Which of 16 films with (11-20) faces reaches an electron affinity of 3.318 eV, within 0.070 eV, is settled by calculation. With PBE in VASP, the candidates are treated one at a time. Previous calculations provide the band gap for all candidates. They are shown in the table that follows.

| candidate | crystal structure | film | band gap (eV) |
|---|---|---|---|
| ScTlS2(11-20) | P6_3/mmc | 7.6 Å | 1.8 |
| CaGa2GeTe(11-20) | P6_3mc | 8.5 Å | 0.3 |
| GaInAsN(11-20) | P3m1 | 3.8 Å | 1.7 |
| AlB2SbP2(11-20) | P3m1 | 7.2 Å | 0.3 |
| AlGaAsN(11-20) | R3m | 5.4 Å | 0.3 |
| SrZn2Sb2(11-20) | P-3m1 | 6.8 Å | 0.6 |
| SiSn(11-20) | R-3m | 4.2 Å, H-capped | 1.7 |
| AlIn4As2P3(11-20) | R3m | 8.4 Å | 1.2 |
| GaP(11-20) | wurtzite | 5.8 Å | 1.2 |
| InAlN2(11-20) | R3m | 8.3 Å | 0.7 |
| BeSe(11-20) | wurtzite | 11.0 Å | 3.1 |
| YScAlN3(11-20) | P3m1 | 4.8 Å | 0.7 |
| KBiS2(11-20) | R-3m | 4.2 Å | 2.4 |
| LaLu2AlO6(11-20) | – | 8 Å, Al at the surface | 3.7 |
| BeTe(11-20) | wurtzite | 14.0 Å | 2.1 |
| In2SbAs(11-20) | P3m1 | 9.1 Å | 0.9 |

Among films with (11-20) faces, a larger band gap has mostly gone together with a smaller electron affinity in earlier results, and the search makes use of this.

Starting with GaP(11-20), we find an electron affinity of 4.515 eV.

This is too high, so the next candidate should have a larger band gap: BeSe(11-20), with a band gap of 3.1 eV. It gives 2.902 eV.

Joining the last two results by a straight line, we expect the target at a band gap of about 2.6 eV. Among those left, KBiS2(11-20) (2.4 eV) is nearest and gives 2.184 eV.

Against expectation, KBiS2(11-20) ends up further from the target. The band gap is a guide, not a law, and the search continues. To bring the value up, we move to a smaller band gap and take SiSn(11-20), at 1.7 eV. The calculation gives 3.324 eV.

Since the result is within the tolerance, the search has found its crystal.